**Tuning the lattice parameter c of AlCuAg (P3m1) by pressure**

Using LDA in GPAW, we looked for the pressure at which the lattice parameter c of AlCuAg (P3m1) comes to 6.256 Å, allowing a deviation of 0.007 Å. Calculations are available only at 0, 3, 6 and 9 GPa, so the answer is limited to these settings.

A first calculation at 0 GPa yields 6.311 Å. Given that pressure usually shortens the lattice parameters, a value that is too high points toward 3 GPa, and the run there gave 6.270 Å. The last step helped but did not go far enough, so 6 GPa, further along, came next and gave 6.235 Å. The search ends without a match. The settings 3 GPa and 6 GPa are neighbours, and the target of 6.256 Å falls between their results, yet both miss the tolerance. The closest result, 6.270 Å, comes from 3 GPa. Interpolating linearly between the two suggests about 4.2 GPa.

A complete list of these runs, in the order in which they were made, is given in the table that follows.

<table>
<tr><th>pressure (GPa)</th><th>c (Å)</th></tr>
<tr><td>0</td><td>6.311</td></tr>
<tr><td>3</td><td>6.270</td></tr>
<tr><td>6</td><td>6.235</td></tr>
</table>